# Search among crystals of four elements for a given density

The target was a density of 4.871 g/cm³, within 0.400 g/cm³, among 13 crystals of four elements. Each candidate was calculated separately with MS2 in VASP 6.6.1.

Each candidate was listed with its mean atomic mass, which was known beforehand.

```
candidate    structure  mean atomic mass (u)
Y2ScInN4         I-4m2                    49
TaNbWC3           P3m1                    82
Hf2SiPbO8           P2                    60
K4Ta3NbS12         R3m                    59
ScAl2Ga2N5         R3m                    31
SrHf2PbO6       P4/mmm                    75
Ba2MnMoO6        Fm-3m                    52
Al3GaSb2As2         Pm                    68
HfWCN           P4/mmm                    97
Li2PbBiP          P4mm                    92
TaW2MoN4          Amm2                    88
Sr2HfTiO6         C2/m                    50
TiNbPb2O6       P4/mmm                    65
```

In earlier results for crystals of four elements, those with a higher mean atomic mass had mostly shown a higher density. The candidates were selected on this basis.

Calculation began with TaNbWC3, whose density came out at 12.650 g/cm³.

A result that high called for a lower mean atomic mass. The next candidate, ScAl2Ga2N5, with a mean atomic mass of 31 u, gave 4.450 g/cm³.

Since the value was below the target, the search moved to a higher mean atomic mass with Y2ScInN4, at 49 u, which gave 6.119 g/cm³.

After three runs, the search was closed with no crystal found. The guiding rule and the earlier results placed the mean atomic mass of the wanted crystal between 31 u and 49 u. No candidate left to try lay in this interval. The nearest value obtained was 4.450 g/cm³, for ScAl2Ga2N5.